Goal: a density of 7.50 g/cm³ (within 0.02 g/cm³) for NbC (rock salt), to be reached by adjusting the biaxial strain in the (001) plane. All runs used r2SCAN in the unnamed code. Runs were possible only at 0, +1, +2 and +3 %.

A first calculation at 0 % gave 7.74 g/cm³. Result too high. Because stretching a crystal usually lowers its density, the search moved to +1 %, which returned 7.62 g/cm³. Fitting a straight line to the last two runs gave about +2.0 %. The closest setting on hand, +2 %, was run next and gave 7.49 g/cm³. This result was close enough to the target of 7.50 g/cm³, within the tolerance, and the search was finished.